## Matching a set ionisation energy within a group of films that contain arsenic

The search looks among 11 films that contain arsenic for one with an ionisation energy of 4.920 eV, within 0.100 eV. Each candidate is calculated in turn with PBEsol in CP2K 2026.2. All structures were first relaxed with r2SCAN. The values were then calculated on these structures. The table lists the candidates with their band gap. The values come from earlier calculations.

```json
[
  {"candidate": "Al5As3P2(11-20)", "crystal structure": "R3m", "film": "4.0 Å", "band gap (eV)": 2.093},
  {"candidate": "Al2SbAs(11-20)", "crystal structure": "P3m1", "film": "8.4 Å", "band gap (eV)": 1.330},
  {"candidate": "PdAs2O6(11-20)", "crystal structure": "P-31m", "film": "4.9 Å", "band gap (eV)": 1.494},
  {"candidate": "Ga2BAs3(11-20)", "crystal structure": "P3m1", "film": "7.7 Å", "band gap (eV)": 0.698},
  {"candidate": "Ga3In2As4P(11-20)", "crystal structure": "R3m", "film": "6.1 Å", "band gap (eV)": 0.358},
  {"candidate": "Ga3As2P(100)", "crystal structure": "I-4m2", "film": "4.0 Å", "band gap (eV)": 1.533},
  {"candidate": "BaAgAs(11-20)", "crystal structure": "P6_3/mmc", "film": "4.6 Å", "band gap (eV)": 0.838},
  {"candidate": "Ga2In3As3P2(11-20)", "crystal structure": "R3m", "film": "8.3 Å", "band gap (eV)": 1.144},
  {"candidate": "Al4GaSb2As3(11-20)", "crystal structure": "R3m", "film": "6.2 Å", "band gap (eV)": 0.146},
  {"candidate": "BaCdAsF(100)", "crystal structure": "P4/nmm", "film": "6.6 Å", "band gap (eV)": 0.681},
  {"candidate": "Ga2SbAs(11-20)", "crystal structure": "P3m1", "film": "4.2 Å", "band gap (eV)": 1.468}
]
```

Earlier results for films that contain arsenic show that those with a larger band gap mostly have a higher ionisation energy. This trend guided the choice of candidates.

The search starts with Al2SbAs(11-20). The result is 5.081 eV. The result is above the target. So the next candidate has a smaller band gap: Ga2In3As3P2(11-20), at 1.144 eV. It gives 4.994 eV. The crystal meets the condition. The search took two runs.